# Crystals of space group Fmm2: picking a crystal by its transverse speed of sound

Among 14 crystals of space group Fmm2, you look for a transverse speed of sound of 2.062 km/s, with a tolerance of 0.100 km/s. The calculations run one by one in UPET 0.3.1 with PET-OMat-S. The following table shows, for each candidate, the volume per atom that earlier calculations report.

| candidate | volume per atom (Å³) |
|---|---|
| Y2Sc4GaInN8 | 12.5 |
| TiTa3Si2 | 16.0 |
| Al3BAs2P2 | 19.5 |
| In2B2SbP3 | 19.9 |
| GaAgHg2Se2S2 | 26.3 |
| Fe3CoB2 | 8.9 |
| ZrTa3Si2 | 16.9 |
| Cu3W4 | 14.5 |
| Al2Ni3Cu2Rh | 12.2 |
| Cs2Cu2IBr5 | 34.6 |
| AlB3As2P2 | 15.0 |
| AlGa3Sb2As2 | 26.9 |
| FeCo3B2 | 8.8 |
| HfTa3Si2 | 16.7 |

The choice follows a trend from earlier results for crystals of space group Fmm2. Where the volume per atom is larger, the transverse speed of sound is mostly lower.

First you compute Cs2Cu2IBr5 and get 1.095 km/s. To raise the value, you take GaAgHg2Se2S2, with a smaller volume per atom (26.3 Å³), and obtain 1.620 km/s. A straight line through the last two results puts the target at a volume per atom of about 19.3 Å³. Of the candidates left, Al3BAs2P2 comes nearest with 19.5 Å³, and it gives 4.127 km/s. Since the value exceeds the target, In2B2SbP3 comes next, with a larger volume per atom of 19.9 Å³. It gives 2.054 km/s. That matches the target of 2.062 km/s, and the search ends after four runs.